Target: longitudinal speed of sound of 3.733 km/s ± 0.010 km/s among 9 crystals that contain cadmium. Candidates are calculated one by one with bond-order in LAMMPS.

From earlier calculations, the mean nearest-neighbour distance of each candidate is known:

| candidate | structure | mean nearest-neighbour distance (Å) |
|---|---|---|
| Zn3CdTe4 | P-43m | 2.6447 |
| ZnCd4Te5 | R3m | 2.7451 |
| ZnCdTe2 | P-4m2 | 2.6746 |
| ZnCd7Te8 | P3m1 | 2.7485 |
| ZnCd2Te3 | Cmc2_1 | 2.6856 |
| Zn5CdTe6 | P31m | 2.6247 |
| Cd4TeSe3 | P-43m | 2.6467 |
| Cd2TeSe | Pmn2_1 | 2.6644 |
| ZnCdTe2 | R3m | 2.6648 |

The choice of candidates follows a trend seen earlier for crystals that contain cadmium. Those with a larger mean nearest-neighbour distance mostly have a lower longitudinal speed of sound.

First candidate: Cd4TeSe3, longitudinal speed of sound 3.305 km/s.

Too low. Zn5CdTe6, whose mean nearest-neighbour distance is 2.6247 Å, is smaller in mean nearest-neighbour distance and gives 3.727 km/s.

This crystal is the one that was looked for, and the search ends.